At what strain along [0001] under uniaxial stress does Co2NiAg (P3m1) reach a transverse strain of 0.21 %, to within 0.02 %? Calculations with PET-OMat-S in UPET 0.3.1 can settle this. You can't pick an arbitrary value here. Runs are possible only at -1, -0.5, +0.5 and +1 %.

A first calculation at -0.5 % comes out at 0.11 %. At this point the result is too low. The physics helps here: a crystal that is stretched in one direction usually shrinks across it. So -1 % is the sensible next step, and it returns 0.22 %. The result is within the tolerance around the target, which ends the search after two runs.